This part records a search among 8 crystals that contain sulfur for a band gap of 3.2 eV, within 0.1 eV. Each candidate was calculated on its own with PBE0@PBE in GPAW 26.7.0. All structures come from an earlier relaxation with r2SCAN, and I used them as they were.

The table below gives the known mean atomic mass of every candidate.

| candidate | mean atomic mass (u) |
|---|---|
| InTlS2 (R-3m) | 95.8 |
| ZnPbS2 (P-4m2) | 84.2 |
| Mg4TeS3 (Pm) | 40.1 |
| Mg2Zn2SeS3 (Cm) | 44.3 |
| Zn4CdSe4S (Imm2) | 72.2 |
| Rb2Y2S3O (Pm) | 57.6 |
| Sn2SeS3 (C2) | 68.8 |
| CdHgS2 (R3m) | 94.3 |

Among crystals that contain sulfur, the earlier calculations mostly pair a higher mean atomic mass with a smaller band gap. I applied this rule only to crystals that contain sulfur when choosing the next candidate.

1. The first candidate was InTlS2. Its band gap came out as 1.9 eV.
2. That is too low, so I moved to a crystal with a lower mean atomic mass: Sn2SeS3, at 68.8 u. It gave 3.4 eV.
3. From a linear estimate through the last two results, the target lies near a mean atomic mass of 72.4 u. The closest remaining candidate is Zn4CdSe4S, at 72.2 u. It gave 2.9 eV.

After three runs, I stopped the search without a match. Judging from the results so far and the rule that guided the search, the wanted crystal should have a mean atomic mass between 68.8 u and 72.2 u, but none of the untried candidates lies in that range. The closest result was that of Sn2SeS3, at 3.4 eV.